## Going through crystals of space group P2/m for one with the wanted formation energy

Task: among 11 crystals of space group P2/m, find one with a formation energy of -1.642 eV/atom to within 0.050 eV/atom. Candidates are calculated one after another with r2SCAN in GPAW. The candidates with their known mean atomic mass:

| candidate | mean atomic mass (u) |
|---|---|
| ZrPtP2Cl2 | 69.9 |
| TiTaNb2Re4 | 144.9 |
| Cd4SiSnO8 | 51.7 |
| TiTa2NbC4 | 68.8 |
| Y5InN6 | 53.6 |
| HfTa2C3 | 96.1 |
| HfTaC2 | 95.9 |
| TiWCN | 64.4 |
| HfPtP2Cl2 | 84.4 |
| TiPtP2Cl2 | 62.6 |
| Y6ScAlN8 | 44.8 |

Earlier results for crystals of space group P2/m show that those with a higher mean atomic mass mostly have a higher formation energy, which helps pick the next candidate.

1. First candidate: HfTaC2, with a formation energy of -0.973 eV/atom.
2. The last result is above the target, so the search moves to a lower mean atomic mass. TiPtP2Cl2, with 62.6 u, gives -0.491 eV/atom.
3. Not what the rule of thumb predicted: TiPtP2Cl2 is further off. Mean atomic mass isn't everything here. On to the next. Since the value exceeds the target, the next candidate is Y6ScAlN8, whose mean atomic mass is lower at 44.8 u. Its result is -1.814 eV/atom.
4. From a straight line through the last two results, we'd want a mean atomic mass near 47.1 u. Cd4SiSnO8 comes nearest (51.7 u) and gives -1.668 eV/atom.

This is the crystal we were looking for, found after four runs.